Goal for AlAs (zinc blende): find the shear strain between [001] and [110] at which its mean nearest-neighbour distance reaches 2.4473 Å, within 0.0010 Å. We calculate this with MS2 in GPAW. The available settings are limited to 0, +1.5, +3 and +4.5 %, and the answer must be sought among these.

We started at +1.5 % and got 2.4543 Å. Too high so far. To see which direction helps, a second run at +4.5 %: 2.4407 Å. Going by a linear estimate, about +3.0 %. The nearest setting is +3 %, giving 2.4474 Å. That matches 2.4473 Å within the tolerance. Search finished.